This section determines, by LDA calculations in VASP 6.6.1, the biaxial strain in the (0001) plane that brings the strain normal to the plane of Ru2B3 (P6_3/mmc) to 0.427 % within 0.040 %. Only the settings -1, -0.5, +0.5 and +1 % can be computed.

Starting at −0.5 %, the result is 0.214 %.

Present result: too low. Relevant relation: a crystal that is stretched in a plane usually gets thinner across it. Next setting: −1 %. Result at −1 %: 0.432 %. The result lies within the tolerance, so the search ends here.